At which strain along [0001] under uniaxial stress does the volume per atom of SrCaCu2Sb2 (P-3m1) reach 24.75 Å³, within 0.03 Å³? Calculations with PET-OMat-S in UPET answer this. Only the values -2, -1, 0, +1 and +2 % can be sampled in the calculations.

A first run at 0 % yields 24.91 Å³.

The value is too high at this point. We moved to −1 %, since stretching a crystal usually gives it more volume. The new value is 24.74 Å³.

This result lies close enough to the target of 24.75 Å³. The search stops after two runs.

The runs, interpolated, place an exact 24.75 Å³ at about −0.94 %.